Below, the pressure is varied for BaHfGa2O6 (I-42m) until its mean nearest-neighbour distance lies within 0.001 Å of 2.082 Å. The calculations were done in UPET with PET-OMat-S. Calculations are available only at the following settings: 0, 1.5, 3, 4.5 and 6 GPa.

The first run, at 6 GPa, gives 2.072 Å. The value so far is too low. Since pressure usually brings the atoms closer together, the next run moves to 4.5 GPa, which gives 2.076 Å. That moved in the right direction but fell short, so we go on to 3 GPa and get 2.081 Å. That is close enough to the target of 2.082 Å, and the search ends after three runs.